## Search over pressure for a target mean nearest-neighbour distance in SrHfAl2O6 (R32)

At which pressure does the mean nearest-neighbour distance of SrHfAl2O6 (R32) come to 1.9453 Å, within 0.0007 Å? Calculations with PBEsol in Quantum ESPRESSO 7.5 are used to answer this. Only the settings 0, 1.5, 3 and 4.5 GPa were available for the runs.

Starting at 0 GPa, the calculation gives 1.9544 Å. With the value too high, the choice of the next setting follows from the fact that pressure usually brings the atoms closer together. It is 3 GPa, with a result of 1.9452 Å. Here the target of 1.9453 Å is met within the tolerance, after two runs in total. Exactly 1.9453 Å would, by interpolation between the runs, correspond to about 2.97 GPa.